For BaCaMn2O6 (P4/mmm), the task is to tune the biaxial strain in the (001) plane until the density is 5.299 g/cm³ to within 0.006 g/cm³. The calculations were done with PET-OMat-S in UPET. Runs are limited to 0, +0.5, +1 and +1.5 %, and no other settings are available.

I started at +1.5 % and got 5.228 g/cm³.
As the value is too low and stretching a crystal usually lowers its density, the search shifts to +1 %. That run gave 5.265 g/cm³.
From the last two runs, a linear estimate gives about +0.54 %. The next run is at +0.5 %, the closest setting available, and it gives 5.302 g/cm³.
That's within the tolerance, so the search is done.

Here are all the runs described above, in the order I ran them:

| strain (%) | density (g/cm³) |
|---|---|
| 1.5 | 5.228 |
| 1 | 5.265 |
| 0.5 | 5.302 |